Calculations with PBEsol in VASP are used to find the biaxial strain in the (100) plane at which the mean nearest-neighbour distance of HfCdSi2O7 (C2) equals 1.714 Å to within 0.001 Å. No settings other than -2.4, -1.6, -0.8 and 0 % can be run.

Run 1 at 0 %: 1.723 Å. The result so far is too high, and stretching a crystal usually moves its atoms apart. On that basis the search continues with -1.6 %, which returns 1.717 Å. Fitting a straight line to the last two results puts the target near -2.40 %. A run at -2.4 %, the nearest available setting, yields 1.714 Å. That meets the target of 1.714 Å within the set tolerance, so no further runs are needed.

The runs described above are listed below in the order in which they were carried out.

| strain (%) | mean nearest-neighbour distance (Å) |
|---|---|
| 0 | 1.723 |
| -1.6 | 1.717 |
| -2.4 | 1.714 |